## Searching crystals of space group P-6m2 for a given density

For 11 crystals of space group P-6m2 I look for a density of 4.496 g/cm³, allowing 0.300 g/cm³. The density is calculated in SIESTA 5.4.2 with AM05, one candidate after another.

The table below gives the known mean atomic mass of all candidates.

\begin{tabular}{lr}
\hline
candidate & mean atomic mass (u) \\
\hline
VMoN2 & 43.73 \\
NbW2CN2 & 83.44 \\
Ag2AuSn & 132.85 \\
TaMoN2 & 76.23 \\
ScV2N2Cl & 35.05 \\
ZrHf5N6 & 88.98 \\
K6SeC & 40.70 \\
NbVN2 & 42.97 \\
NbMoN2 & 54.22 \\
InAg9Sn2 & 110.26 \\
MgCuO2 & 29.96 \\
\hline
\end{tabular}

For crystals of space group P-6m2, earlier results show that a higher density mostly comes with a higher mean atomic mass. This guides my choice among the candidates. For TaMoN2, the first candidate, the result is 12.403 g/cm³. Since the result lies above the target, I choose a candidate with a lower mean atomic mass. It is ScV2N2Cl (35.05 u), and the result is 4.871 g/cm³. From the last two results, a straight line points to a mean atomic mass of about 33.00 u. I take MgCuO2, whose mean atomic mass of 29.96 u is the closest remaining, and get 4.532 g/cm³. The result 4.532 g/cm³ for MgCuO2 lies close enough to 4.496 g/cm³, and I stop here, having made three runs.